The task is to set the biaxial strain in the (001) plane so that the band gap of NaLiIn4Ag2S8 (C2) is 2.180 eV, give or take 0.010 eV. We use HSE06@PBE calculations in GPAW. The crystal structures were relaxed with PBEsol before these calculations. The runs are limited to 0, +1.5, +3 and +4.5 %.

We start at +4.5 %. The result is 1.938 eV.

The search started at one end of the range, and the result was too low. That leaves only the settings on one side. I chose +1.5 % for the next run. The result was 2.176 eV.

So the target of 2.180 eV is met within the tolerance. It took two runs.